There are 9 crystals that contain indium to choose from. The aim is an effective hole mass of 0.27 mₑ, within 0.01 mₑ. Candidates are calculated one after the other with GLLB-SC in GPAW 26.7.0. All structures had already been relaxed with PBE+D3(BJ). This is a different method from the one used for the values. Earlier calculations give the minimum direct gap of each candidate. The table lists them.

| candidate | structure | minimum direct gap (eV) |
|---|---|---|
| GaInSe2 | P6_3mc | 0.97 |
| GaInTeSe | Cm | 0.76 |
| Ga2In6Se5S3 | P3m1 | 1.10 |
| GaIn3Se3S | P3m1 | 1.07 |
| GaInSeS | P3m1 | 1.45 |
| InBiSe3 | R3m | 1.30 |
| YInSe2S | R3m | 2.81 |
| AlInSe2 | Cm | 2.09 |
| In2SeS | P-6m2 | 1.21 |

Within crystals that contain indium, crystals with a larger minimum direct gap mostly show a larger effective hole mass. This comes from earlier results. It guides which candidate we try.

1. First, GaIn3Se3S is calculated. Its effective hole mass is 0.24 mₑ.
2. This is below the target. A larger minimum direct gap should help. In2SeS has a minimum direct gap of 1.21 eV, and its result is 0.27 mₑ.

This value is close enough to 0.27 mₑ. The search is complete after two runs.